We have 13 films with (010) faces that contain molybdenum and want one whose surface energy is 1.708 J/m², give or take 0.060 J/m². The surface energy is calculated with UPET at the PET-OMat-S level, one crystal at a time. Earlier calculations give the mean nearest-neighbour distance for every candidate, as shown here.

```
candidate	crystal structure	film	mean nearest-neighbour distance (Å)
MoCS(010)	Cmc2_1	10.1 Å	1.8818
TiCu2Mo(010)	Pmn2_1	9.6 Å	2.5048
Mo2AsP(010)	Pmc2_1	19.2 Å	2.4535
FeMo(010)	Cmme	4.2 Å	2.4543
TaWMo(010)	Fmm2	6.9 Å	2.7278
AgMo(010)	P2_1/m	12.3 Å	2.5747
NbW2Mo2(010)	Fmm2	9.0 Å	2.6972
AlWMo2N4(010)	Cm	6.2 Å	1.9121
W2Mo3(010)	Fmmm	4.4 Å	2.5782
TiTaNbMo3(010)	Cmm2	6.8 Å	2.7125
ZrHf2MoC4(010)	C2/m	6.5 Å	2.0985
NbMo(010)	Cmmm	13.6 Å	2.7467
MoSi2C3(010)	Imm2	19.3 Å	1.8773
```

Earlier results for films with (010) faces that contain molybdenum show that those with a larger mean nearest-neighbour distance mostly have a higher surface energy. We use this to guide our choice. Our first calculation is for TiTaNbMo3(010), and it gives 2.301 J/m². Too high. Following the rule of thumb, we move to a smaller mean nearest-neighbour distance and try TiCu2Mo(010) (2.5048 Å), which gives 1.284 J/m². The last two results define a straight line that reaches the target at a mean nearest-neighbour distance of about 2.5914 Å. W2Mo3(010), with 2.5782 Å, is the closest of the remaining crystals, and it gives 2.806 J/m². If we draw a straight line through the last two results, the target falls at a mean nearest-neighbour distance of roughly 2.5252 Å. The closest remaining candidate is AgMo(010) (2.5747 Å), which gives 1.730 J/m². That is close enough to the target of 1.708 J/m², so the search ends with this crystal.